### Search among crystals of space group R3m for a chosen density

The aim is to find, among 9 crystals of space group R3m, a crystal whose density is 12.05 g/cm³ to within 0.10 g/cm³. The density was computed with MACE-MPA-0 in MACE 0.3.16, one candidate at a time.

Before the search, the mean atomic mass of each candidate was already available. It is listed below.

| candidate | mean atomic mass (u) |
|---|---|
| BeGeP2 | 35.9 |
| CdHg4TeS4 | 117.1 |
| Mg2Zn2CdO5 | 37.2 |
| NiS | 45.4 |
| Fe3PO7 | 28.2 |
| LaInTeO | 99.3 |
| Cu4SiP10 | 39.5 |
| Al3Ga2AsN4 | 35.1 |
| Hf4NiPt3Ge4 | 137.4 |

Among crystals of space group R3m, a higher mean atomic mass mostly goes with a higher density, according to earlier results. This guides which candidate to try next.

Starting with Mg2Zn2CdO5, we obtain a density of 4.69 g/cm³.

This is too low, so the next candidate should have a higher mean atomic mass. We chose Hf4NiPt3Ge4, with a mean atomic mass of 137.4 u, which gives 12.07 g/cm³.

This crystal satisfies the target of 12.05 g/cm³, which ends the search.